Determination of the strain along [001] under uniaxial stress that gives SrTiO3 (cubic perovskite) a prescribed volume per atom

This entry determines the strain along [001] under uniaxial stress at which SrTiO3 (cubic perovskite) attains a volume per atom of 11.744 Å³, within a tolerance of 0.006 Å³. The calculations use PBEsol and were run in VASP. The available settings are restricted to -1.5, -1, -0.5 and 0 %, and no intermediate values can be computed.

A first calculation at 0 % yields 11.826 Å³. The value obtained so far is too high. Since stretching a crystal usually gives it more volume, the next run is made at -0.5 %, which gives 11.794 Å³. A linear estimate from the last two results places the target near -1.28 %. The run is therefore made at -1.5 %, the closest setting available, and yields 11.732 Å³. With the target between the values found at -1.5 % and -0.5 %, the search continues at -1 %, which gives 11.764 Å³. For the neighbouring settings -1.5 % and -1 %, the results lie on either side of the target of 11.744 Å³. Neither is close enough to it. A linear estimate puts the target at about -1.31 %, and the closest of the available settings is -1.5 %, which gives 11.732 Å³.

All runs discussed in this entry are summarised in the table below, in chronological order.

| strain (%) | volume per atom (Å³) |
|---|---|
| 0 | 11.826 |
| -0.5 | 11.794 |
| -1.5 | 11.732 |
| -1 | 11.764 |